Target: a bulk modulus of 168.24 GPa, within 5.00 GPa, among 13 crystals of four elements. Each candidate is calculated separately with PET-OMAD-S+D3(BJ) in UPET. From earlier calculations, the volume per atom of each candidate is already known:

| candidate | structure | volume per atom (Å³) |
|---|---|---|
| Sc2AlIn2N5 | R3m | 10.886 |
| ScAl2InN4 | P-42m | 12.273 |
| AlGa2In3As6 | P-4m2 | 24.631 |
| Na4VInO6 | Cm | 14.291 |
| BiSb3Te4Se2 | Pm | 28.456 |
| Mg4AsBr4Cl | P-6 | 26.307 |
| GaInAsP | Pmm2 | 23.282 |
| MgCdPI | P3m1 | 28.784 |
| MgZn2SeS2 | P3m1 | 20.722 |
| Mg2SiSnN4 | I-4 | 11.990 |
| AlB3SbAs3 | R3m | 16.547 |
| Mg3Zn4CdS8 | Pm | 20.486 |
| ScGa2In3P6 | Cm | 22.939 |

Past results on crystals of four elements point one way. A larger volume per atom usually comes with a lower bulk modulus, and that helps decide what to try. Candidate 1 is GaInAsP, with a bulk modulus of 69.31 GPa. Too low. Going to a smaller volume per atom, I picked ScAl2InN4 (12.273 Å³), which gives 171.35 GPa. This crystal fits the target of 168.24 GPa. The search ends here.